Using PET-OMAD-S+D3(BJ) in UPET 0.3.1, we searched for the share of Ga replaced by In at which the density of AlGaAsP (R3m) equalled 4.403 g/cm³ within 0.020 g/cm³. Calculations were limited to the settings 0, 33.3, 66.7 and 100 %.

The search started with a run at 0 %, which gave 4.020 g/cm³. With the first run at the end of the available range and its result too low, every remaining candidate lay on one side. We took 33.3 % next and obtained 4.166 g/cm³. From the last two runs, a linear estimate put the target at about 87 %. The nearest setting we could use was 100 %. It gave 4.390 g/cm³. This fell within the tolerance, so the search was complete after three runs.